Target: an in-plane stress of −4.3 GPa for Al4C3 (R-3m), within 0.4 GPa. Calculations with PBE in SIESTA 5.4.2 search over biaxial strain in the (0001) plane. The search is limited to runs at -1, -0.5, +0.5 and +1 %.

Starting at +0.5 % gives 2.0 GPa. It is known that more stretching needs more tensile stress. With the current value too high, the next setting is −1 %, giving −4.4 GPa. That is close enough to −4.3 GPa, within tolerance, so no further run is made. Interpolating between runs puts exactly −4.3 GPa at about −0.977 %.